Calculations with GFN1-xTB in tblite 0.8.0 were used to find the biaxial strain in the (010) plane at which the mean nearest-neighbour distance of Ga2O3 (C2/m) is 1.8877 Å, within 0.0009 Å. There are no runs outside 0, +1, +2 and +3 %, so intermediate settings cannot be checked.

Starting at 0 % gives 1.8814 Å. The last value is too low, and stretching a crystal usually moves its atoms apart. The next setting is therefore +2 %, with a result of 1.8937 Å.

The last two runs, joined by a straight line, reach the target at roughly +1.0 %. At +1 %, the nearest possible setting, the result is 1.8878 Å. That is within the tolerance of the target, so the search stops here after three runs.